Among 10 crystals of space group Pmm2 that contain tellurium, the crystal with a density of 8.47 g/cm³, within 0.10 g/cm³, was searched for by calculating candidates individually with rev-vdW-DF2 in VASP 6.6.1.

The mean atomic mass, which is already known for every candidate, is listed below.

```
candidate    mean atomic mass (u)
Cr4Te3Cl4O                  62.38
TaW2MoTe8                  138.78
Nb2WMoTe8                  123.87
Cd2Sn2Te3Se                115.50
W3MoTe6Se2                 130.92
NbReW2Te8                  138.97
Cr2TeI2O                    83.57
WMo3Te8                    124.37
TiPtMo2Te8                 121.30
MnFeTeSe                    79.34
```

Earlier data for crystals of space group Pmm2 that contain tellurium suggest that the mean atomic mass and the density vary together: where the mean atomic mass is higher, the density is mostly higher as well. The choice of candidates followed this pattern.

The initial candidate was Cd2Sn2Te3Se, whose density came out at 6.63 g/cm³.

The result lies below the target. The next candidate, TaW2MoTe8, has a higher mean atomic mass (138.78 u) and gave 8.98 g/cm³.

A straight line through the last two results places the target at a mean atomic mass of about 133.73 u. Of the remaining candidates, W3MoTe6Se2 (130.92 u) comes closest, and it gave 8.95 g/cm³.

With the result above the target, the search moved to TiPtMo2Te8, whose mean atomic mass is lower at 121.30 u, and obtained 7.81 g/cm³.

Linear estimation from the two most recent results points to a mean atomic mass of about 126.87 u. Among the remaining crystals, WMo3Te8, with 124.37 u, is closest and gave 8.13 g/cm³.

On the basis of the results obtained so far and the rule that guided the search, the sought crystal should have a mean atomic mass between 124.37 u and 130.92 u. None of the untried candidates falls within this range. The closest value found was that of WMo3Te8, at 8.13 g/cm³.